### Selecting from crystals with the Heusler structure by elastic constant C44

Which of 11 crystals with the Heusler structure has an elastic constant C44 of 24 GPa, within 3 GPa? The elastic constant C44 is calculated with MACE-MPA-0 in MACE, one candidate at a time. Earlier calculations give the volume per atom for each candidate, as listed below.

| candidate | volume per atom (Å³) |
|---|---|
| Zn2AuPd | 15.26 |
| Zn2RhRu | 13.89 |
| MnInNi2 | 14.03 |
| NaLi2Pb | 22.09 |
| MnNi2Sn | 13.95 |
| VMn2Si | 11.48 |
| TiTaMo2 | 16.52 |
| VMn2Tl | 15.26 |
| ZnCo2As | 12.16 |
| TaNbMo2 | 16.92 |
| FeCoNi2 | 11.41 |

For crystals with the Heusler structure, earlier results show that the elastic constant C44 is mostly lower where the volume per atom is larger. This helps in choosing which candidate to try.

1. The first calculation, for MnInNi2, gives 89 GPa.
2. That is too high, so the next candidate has a larger volume per atom: TaNbMo2, with 16.92 Å³. It gives 44 GPa.
3. The value lies above the target, so the next candidate needs a larger volume per atom. NaLi2Pb, with 22.09 Å³, gives 25 GPa.

That settles it: this is the crystal that was looked for.